MgZnO2 (Cmmm): determination of the biaxial strain in the (001) plane required for a specified volume per atom

At what biaxial strain in the (001) plane does MgZnO2 (Cmmm) have a volume per atom of 12.30 Å³, within 0.02 Å³? This is determined by calculation, using PET-OMAD-S in UPET. Calculations can only be run at the following settings: -1.6, -0.8, 0, +0.8 and +1.6 %.

A first calculation at 0 % yields 12.39 Å³. Because stretching a crystal usually gives it more volume, a value that is too high points towards -1.6 %. That setting is run next and yields 12.19 Å³. Drawing a straight line through the two most recent results puts the target near -0.72 %. At -0.8 %, the closest available setting, the result is 12.29 Å³. This is within tolerance of the target, so the search ends after three runs.